# Searching crystals that contain silicon for a target transverse speed of sound

We look for a crystal with a transverse speed of sound of 4.845 km/s, allowing 0.080 km/s, among 17 crystals that contain silicon. One candidate at a time is calculated with r2SCAN in the unnamed plane-wave code. Before the search begins, the mean atomic mass is already available for every candidate, as shown below.

| candidate | mean atomic mass (u) |
|---|---|
| Zr3HfSi8 (Cm) | 56 |
| Ca6AuSiN2 (Fm-3m) | 49 |
| SnSiO4 (P-42_1m) | 35 |
| ScInSi2O7 (C2) | 30 |
| Si7Pb (Pm) | 50 |
| V4SiC3 (P6_3/mmc) | 33 |
| SiGe4 (R-3m) | 64 |
| MnAl2Si (P6_3/mmc) | 34 |
| NbMoSiC (P-6m2) | 57 |
| ZrNbSi2 (R-3m) | 60 |
| SiC7 (P3m1) | 14 |
| NbNiSi (half-Heusler) | 60 |
| Si7Ge8Sn (F-43m) | 56 |
| Mg4TiSiO8 (F-43m) | 22 |
| NbWSi4 (Cmmm) | 65 |
| SiGe3Sn2 (Imm2) | 81 |
| WSi2 (I4/mmm) | 80 |

To choose among the candidates, we use what earlier results for crystals that contain silicon show: a higher mean atomic mass mostly comes with a lower transverse speed of sound.

The search starts with Si7Pb, which gives 3.718 km/s. Since the result lies below the target, we turn to a crystal with a lower mean atomic mass. This is SnSiO4, at 35 u, and it gives 4.877 km/s. That is within the tolerance of the target, and this crystal is the one we wanted.